Here we want to know what pressure brings the Debye temperature of SrS (rock salt) to 366.9 K, within a tolerance of 2.0 K. Each step is a calculation with PBEsol using Quantum ESPRESSO. You cannot pick any value you like here. Runs are possible at 0, 2, 4, 6 and 8 GPa, and at no other settings.

To begin, a run at 6 GPa yields 361.6 K. That is too low. With only one run, we do not yet know which way to go, so a second run is made at 4 GPa. It gives 354.7 K. From the last two runs, a linear estimate puts the target at roughly 7.5 GPa. We take 8 GPa, the nearest available setting, and obtain 367.4 K. This result is close enough to the target of 366.9 K, and the search stops here after three runs.